Identifying a crystal with a given net spin moment per atom among films that contain barium

We search 13 films that contain barium for one with a net spin moment per atom of 0.82 μB to within 0.03 μB. Candidates are calculated one after another using PBEsol in the unnamed code. For each candidate, the density of states near the Fermi level from earlier calculations is given in the table below.

```
candidate	crystal structure	film	DOS within 0.2 eV of the Fermi level (states/eV per atom)
Ba2CoPdAs2(11-20)	–	9 Å, Co at the surface	0.877
Ba2Sr6Eu(10-11)	–	10 Å, Eu at the surface	1.458
Ba3IrSeO5(010)	–	12 Å, Se at the surface	0.378
BaCr2As2(101)	I4/mmm	3.8 Å	0.447
Ba3Mn6As2P4(101)	–	11 Å, As at the surface	0.710
BaFe2As2(100)	I4/mmm	5.9 Å	0.959
Ba3IrO6(010)	–	12 Å, O at the surface	0.321
Ba3IrSO5(010)	–	12 Å, S at the surface	0.386
Ba2TiMnSe6(10-10)	P-3m1	18.0 Å	0.326
Ba2TiMnTeSe5(10-10)	–	12 Å, Te at the surface	0.355
Ba3Ni3Br4F14(11-20)	–	11 Å, Br at the surface	0.515
Ba2CoAg2Se2O2(100)	I4/mmm	6.0 Å	0.341
BaMn2P2(101)	I4/mmm	7.2 Å	0.786
```

In films that contain barium, as earlier results show, those with a higher density of states near the Fermi level mostly also have a larger net spin moment per atom. The search is directed accordingly.

Starting with Ba3Ni3Br4F14(11-20), we obtain a net spin moment per atom of 0.22 μB. The result lies below the target. Moving to a higher density of states near the Fermi level, we calculate BaFe2As2(100) (density of states near the Fermi level 0.959 states/eV per atom) and find 0.71 μB. Since the result is too low, the next candidate should have a higher density of states near the Fermi level. We choose Ba2Sr6Eu(10-11), with 1.458 states/eV per atom, and obtain 0.83 μB. This crystal matches the target of 0.82 μB within the tolerance and is the one that was looked for.